The volume per atom of HfAl2PbO6 (P4/mmm) is to be brought to 9.998 Å³, within 0.010 Å³, by choice of the pressure. Runs at several settings are calculated with r2SCAN in VASP 6.6.1. No settings other than 0, 2, 4 and 6 GPa are accessible for the runs.

The first run is made at 0 GPa, and 10.091 Å³ is obtained. Because pressure lowers the volume per atom, a value that is too high indicates on which side the next setting should lie. The setting 2 GPa was taken and yielded 9.999 Å³. The result lies close enough to the target, and no further runs are needed. In total, two runs were made.